We looked for the share of Cd replaced by Hg at which CdCN2 (R-3m) has a density of 4.68 g/cm³, to within 0.10 g/cm³, using PET-OMat-S in UPET 0.3.1. Runs were only possible at 0, 33.3, 66.7 and 100 %.

We started at 100 %, which gave 6.75 g/cm³. After the first run at the end of the range gave too high a value, the only settings left were on one side of it. We ran 66.7 % next. The result was 6.08 g/cm³. The last step went the right way but not far enough, so the next run was at 33.3 %, further on. It gave 5.36 g/cm³. Following a straight line through the last two points, the target should be reached near 2 %. We used 0 %, the nearest available setting, and obtained 4.61 g/cm³. This was close enough to 4.68 g/cm³, which ended the search after four runs.